For Na3PS4 (I-43m), the question is which thickness of a film with (001) faces yields a band gap of 2.30 eV within 0.02 eV. Calculations with PBEsol, carried out in VASP, provide the answer. Calculations are available only at the following settings: 6.9, 10.4, 13.8 and 17.3 Å.

The search opens with a run at 6.9 Å, which gives 2.67 eV. With the extreme setting already giving too high a value, the search can only proceed in one direction. The next run therefore uses 13.8 Å, and the value it gives is 2.36 eV.

That moved toward the target without reaching it. Continuing in the same direction to 17.3 Å gives 2.29 eV. The value falls within the tolerance, and the search stops here, having used three runs.